In this section, the biaxial strain in the (010) plane was sought at which the effective hole mass of I2O5 (P2_1/c) reached 2.6 mₑ to within 0.1 mₑ. The runs were made with vdW-DF-C09 in SIESTA 5.4.2. Before these calculations, the structures had been relaxed with a different method, r2SCAN. Only the settings -3, 0, +1.5 and +3 % were open to calculation.

The value obtained in the first run, at +3 %, was 4.9 mₑ. The first run used the extreme setting at one end of the available range, and its value was already too high. Only settings on one side of it could therefore bring the value down, and the next run used 0 %, which gave 4.2 mₑ. The change had been in the right direction but too small. A run further on, at -3 %, gave 2.5 mₑ. This result met the target of 2.6 mₑ within the tolerance, which ended the search after three runs. Interpolated between the runs, the setting for exactly 2.6 mₑ came out at about -2.82 %.